Tuning the strain normal to the plane of Ba2LaTaO6 (C2/m) by biaxial strain in the (001) plane

The aim was to find the biaxial strain in the (001) plane at which the strain normal to the plane of Ba2LaTaO6 (C2/m) reached 2.146 %, within 0.200 %. This was done with PET-MAD-S 1.6 calculations in UPET. Runs could be performed only at -2, -1, +1 and +2 %.

A first run was made at +2 % and gave −1.931 %. The value so far was too low. Since a crystal that is stretched in a plane usually gets thinner across it, the next run used −1 %, which gave 1.069 %. Drawing a straight line through the last two results placed the target near −2.1 %. The closest setting available was −2 %, and it gave 2.148 %. This met the target within the tolerance, which concluded the search.